The task was to find the biaxial strain in the (10-10) plane that brought the mean nearest-neighbour distance of ZnHg4S5 (R3m) to 2.508 Å, within 0.001 Å. Each run was a PBE calculation done in the unnamed plane-wave code. We restricted ourselves to -2.4, -1.6, -0.8 and 0 %, because no calculations could be carried out at any other setting.

Our first run was at 0 %. It gave 2.515 Å.

At this point the value was too high. We knew that stretching a crystal usually moves its atoms apart, so we chose -0.8 % as the next setting, on the side that this pointed to. It gave 2.508 Å. That was close enough, and the search ended here.